### Adjustment of biaxial strain in its plane to obtain a prescribed minimum direct gap for Bi2Sb4Te3Se6 (single layer)

It is to be determined at which biaxial strain in its plane the minimum direct gap of Bi2Sb4Te3Se6 (single layer) reaches 1.098 eV, within 0.020 eV. This is answered by calculations with PBE in GPAW 26.7.0. Runs are possible at the following settings only: -2.4, -1.2, 0, +1.2 and +2.4 %.

The initial setting is +1.2 %, for which the calculation gives 0.960 eV. As the value falls short of the target and the direction of change is not yet known, a further run at 0 % is carried out. It yields 1.032 eV. A linear estimate places the target at about −1.1 %. Since −1.2 % is the nearest setting available, the next run is made there, with a result of 1.103 eV. With this result inside the tolerance, the search is complete after three runs.